**A crystal with a chosen transverse speed of sound among crystals of space group I-42d**

Among 13 crystals of space group I-42d, we look for a crystal whose transverse speed of sound equals 2.38 km/s within 0.10 km/s. Each candidate is calculated in turn with PBEsol in VASP.

For every candidate, the mean atomic mass is already known and appears in the following table.

```json
[
  {"candidate": "In2AsP", "mean atomic mass (u)": 83.88},
  {"candidate": "MgGeAs2", "mean atomic mass (u)": 61.69},
  {"candidate": "LiBS2", "mean atomic mass (u)": 20.47},
  {"candidate": "NaPN2", "mean atomic mass (u)": 20.49},
  {"candidate": "Si2GeC", "mean atomic mass (u)": 35.20},
  {"candidate": "SrSiAs2", "mean atomic mass (u)": 66.39},
  {"candidate": "GaCuTe2", "mean atomic mass (u)": 97.12},
  {"candidate": "ZrS2", "mean atomic mass (u)": 51.78},
  {"candidate": "B2TeC", "mean atomic mass (u)": 40.31},
  {"candidate": "SiSe2", "mean atomic mass (u)": 62.01},
  {"candidate": "MgPbP2", "mean atomic mass (u)": 73.36},
  {"candidate": "CdGeP2", "mean atomic mass (u)": 61.75},
  {"candidate": "SiO2", "mean atomic mass (u)": 20.03}
]
```

The choice follows a trend from earlier results for crystals of space group I-42d: those with a higher mean atomic mass mostly show a lower transverse speed of sound.

The first candidate, B2TeC, gives 4.92 km/s. This is too high, so we turn to a crystal with a higher mean atomic mass: GaCuTe2, with 97.12 u, gives 2.10 km/s. A linear estimate from the last two points suggests a mean atomic mass near 91.48 u. The closest remaining candidate is In2AsP, at 83.88 u, giving 2.37 km/s. This crystal therefore matches the target of 2.38 km/s, and the search stops after three runs.